## Search over strain along [0001] under uniaxial stress for a given effective hole mass in RbBe2BO3F2 (R32)

This section looks for the strain along [0001] under uniaxial stress at which the effective hole mass of RbBe2BO3F2 (R32) is 2.634 mₑ, within 0.006 mₑ. All runs use PBEsol in Quantum ESPRESSO 7.5. The accessible settings are limited to -3, -2, -1 and 0 %, and no intermediate values can be run.

At 0 %, the first run gives 2.507 mₑ. Because the opening run used the extreme setting and fell short of the target, the remaining options all lie on one side of it. Next in line is -1 %, with a result of 2.543 mₑ. From a linear estimate through the last two runs, the target lies near -3.5 %. The run at -3 %, the closest available, gives 2.635 mₑ. That result lies within the tolerance, so the search stops here after three runs.

All runs described above are listed below in the order in which they were made.

| strain (%) | hole mass (mₑ) |
|---|---|
| 0 | 2.507 |
| -1 | 2.543 |
| -3 | 2.635 |